Calculations with PET-OMat-S+D3(BJ) in UPET are used to determine the biaxial strain in the (001) plane at which the density of TaV2SbO10 (P4) equals 5.055 g/cm³, within 0.010 g/cm³. It is assumed that runs are possible at -1.6, -0.8, 0, +0.8 and +1.6 % and at no other settings.

First, the calculation is carried out at 0 %. The result is 5.159 g/cm³. The next setting is fixed by the observation that stretching a crystal usually lowers its density. As the present value is too high, the run is made at +1.6 %. It gives 5.010 g/cm³.

Drawing a straight line through the two most recent results places the target at about +1.12 %. The calculation is carried out at +0.8 %, the setting closest to this, giving 5.082 g/cm³. No setting meets the tolerance. The neighbouring settings +0.8 % and +1.6 % give results on either side of 5.055 g/cm³, and the nearer of them, from +0.8 %, is 5.082 g/cm³. Linear interpolation between the two places the target at about +1.10 %.